The volume per atom of Ga2SbN (P3m1) was calculated with Quantum ESPRESSO at the PBEsol level for several values of the pressure, until a value of 18.56 Å³ was reached within 0.10 Å³. Only the settings 0, 5, 10 and 15 GPa could be sampled in the calculations.

The search was started at 5 GPa, where 17.09 Å³ was found.

The value obtained so far was too low. Since pressure lowers the volume per atom, the search moved to 0 GPa, which gave 18.52 Å³. This result agrees with the target within the tolerance, so that no further runs were required.